# Finding the strain along [110] under uniaxial stress that gives BeTe (zinc blende) a chosen density

The question now is at which strain along [110] under uniaxial stress the density of BeTe (zinc blende) reaches 5.08 g/cm³, to within 0.01 g/cm³. I answer it with r2SCAN calculations in the unnamed plane-wave code. Keep in mind that the only settings I am able to compute are -2.4, -1.2, 0, +1.2 and +2.4 %.

To start, I take 0 % and get 5.01 g/cm³.

The value so far is too low. Since stretching a crystal usually lowers its density, I move to -1.2 %, which gives 5.05 g/cm³.

Drawing a straight line through the last two results, I expect the target near -2.1 %. I take the closest available setting, -2.4 %, and get 5.09 g/cm³.

That is within the tolerance, so I stop here.